This section determines, by rev-vdW-DF2 calculations in VASP, the pressure that brings the mean nearest-neighbour distance of ZnSnO2 (P4/nmm) to 2.141 Å within 0.002 Å. Only the settings 0, 4, 8 and 16 GPa can be computed.

A first calculation at 16 GPa returns 2.096 Å. Present result: too low. Relevant relation: pressure usually brings the atoms closer together. Next setting: 4 GPa. Result at 4 GPa: 2.121 Å.

The change was in the correct direction but too small. Continuing to 0 GPa gives 2.141 Å. The result lies within the tolerance, so the search ends here.